I went looking among 8 crystals of space group I-42d for one with a transverse speed of sound of 3.90 km/s (tolerance 0.09 km/s), running the unnamed code with HSE06 on one candidate after another. Here are the candidates with their mean atomic mass, which I had beforehand:

| candidate | mean atomic mass (u) |
|---|---|
| AgAsN2 | 52.7 |
| MgHgTe2 | 120.0 |
| SnO2 | 50.2 |
| Ga2SiS | 49.9 |
| SiO2 | 20.0 |
| CO2 | 14.7 |
| GeO2 | 34.9 |
| LiGaSe2 | 58.7 |

From what we already know about crystals of space group I-42d, a lower transverse speed of sound usually comes with a higher mean atomic mass. That guided the next pick. The first candidate was Ga2SiS. Its transverse speed of sound is 3.25 km/s. As the last result was too low, the search moved to a lower mean atomic mass and took GeO2 (34.9 u), giving 2.42 km/s. With GeO2 I ended up further from the target, which the rule of thumb didn't predict. Other factors besides mean atomic mass must matter. I kept going. As the last result was too low, the search moved to a lower mean atomic mass and took CO2 (14.7 u), giving 6.60 km/s. A linear estimate from the two latest results gives a mean atomic mass near 27.7 u. I picked SiO2, whose mean atomic mass of 20.0 u is closest, and found 3.87 km/s. So this one fits, and I did not need to look further.